### Finding the pressure that gives NbC (rock salt) a target elastic constant C11

I look for the pressure at which the elastic constant C11 of NbC (rock salt) comes to 571.7 GPa, within 6.0 GPa, using PET-OMAD-S in UPET. My calculations cover 0, 2.5, 5 and 7.5 GPa and nothing else.

The run at 0 GPa comes first and gives 535.1 GPa. The first run uses the setting at one end of the range and gives a value that is too low. Only settings on one side remain, so 2.5 GPa comes next. It gives 560.5 GPa. That moved in the right direction but fell short, so the next run is at 5 GPa, further on, with 588.5 GPa. No setting meets the tolerance. The target of 571.7 GPa lies between the results for 2.5 GPa and 5 GPa, which are neighbours, but neither is close enough. The closest is 2.5 GPa with 560.5 GPa, and a straight line between the two results reaches the target at about 3.5 GPa.